# Films with (11-20) faces: selection by electron affinity

The search covers 9 films with (11-20) faces and seeks an electron affinity of 0.725 eV, within 0.050 eV. Each step is one PBE calculation in SIESTA 5.4.2. The geometries come from a prior relaxation with PBEsol. Each candidate's band gap, as found in earlier calculations, is given in the table.

```
candidate,crystal structure,film,band gap (eV)
CaAl2Si2(11-20),P-3m1,8.3 Å,0.4
Al2SbP(11-20),R3m,18.5 Å,0.3
La3YO6(11-20),P3m1,3.8 Å,3.2
AlInCdO4(11-20),R3m,6.6 Å,1.4
GaSb(11-20),wurtzite,10.8 Å,0.9
AlN(11-20),wurtzite,6.2 Å,2.9
Al2GaAsP2(11-20),P3m1,7.8 Å,1.2
MgZnHgTe3(11-20),P3m1,9.0 Å,1.8
GeSn(11-20),P3m1,"4.3 Å, H-capped",1.7
```

Earlier results for films with (11-20) faces show that those with a larger band gap mostly have a smaller electron affinity. This guides the choice. The search starts with CaAl2Si2(11-20), which gives 3.256 eV. Since the value is too high, the next candidate has a larger band gap: AlN(11-20), with 2.9 eV. Result: 2.918 eV. The value exceeds the target, so the choice moves to a larger band gap. La3YO6(11-20) (3.2 eV) gives 0.713 eV. This is the crystal sought, and the search stops here after three runs.